## Picking out one of the sheets that contain tellurium with a given minimum direct gap

Here there are 13 sheets that contain tellurium, and the goal is the one whose minimum direct gap comes to 0.33 eV, within 0.04 eV. Each candidate is calculated separately with PBE+D3(BJ), using the unnamed code. Each candidate's mean nearest-neighbour distance is already known from earlier calculations, and the table below lists them:

| candidate | form | mean nearest-neighbour distance (Å) |
|---|---|---|
| Ga3TlGe4Te4 | single layer | 2.547 |
| Bi2Sb2Te3Se3 | 3 layers | 2.920 |
| Sb2Te3 | 3 layers | 3.029 |
| Bi4Sb2Te9 | 2 layers | 3.058 |
| In6Te2Se3S | single layer | 2.658 |
| Bi2Te3 | 3 layers | 3.099 |
| MoTeSe | single layer | 2.607 |
| CaAsTe3 | single layer | 2.698 |
| As2Te3 | 3 layers | 2.743 |
| In6TeSe2S3 | 2 layers | 2.617 |
| Sb4Te3Se3 | 3 layers | 2.879 |
| Sb4Te2SeS3 | single layer | 2.779 |
| Bi3SbTe5Se | 3 layers | 3.003 |

So, going by earlier results for sheets that contain tellurium, a larger mean nearest-neighbour distance mostly means a smaller minimum direct gap, and that is how the candidate is chosen.

1. The first calculation is for MoTeSe, and the result is 1.39 eV.
2. We're above the target, so we pick Sb2Te3, whose mean nearest-neighbour distance of 3.029 Å is larger. That gives 0.27 eV.
3. A straight line through the last two results puts the target at a mean nearest-neighbour distance of about 3.006 Å. Among the candidates left, Bi3SbTe5Se comes nearest with 3.003 Å, and it gives 0.33 eV.

With that result, close to 0.33 eV, this crystal is the one the search was looking for.